# Mean nearest-neighbour distance of Ba2TiSnO6 (P4/mmm) as a function of biaxial strain in the (001) plane

At which biaxial strain in the (001) plane does the mean nearest-neighbour distance of Ba2TiSnO6 (P4/mmm) reach 2.170 Å, within 0.001 Å? We answer this with calculations using PBEsol in Quantum ESPRESSO. The available settings are 0, +1, +2 and +3 %. Values between them cannot be run.

Starting at +2 %, the calculation gives 2.178 Å. The next run uses +1 % and gives 2.170 Å. This choice follows from two facts: the value so far is too high, and stretching a crystal usually moves its atoms apart. The result meets the target of 2.170 Å within the tolerance. The search stops here.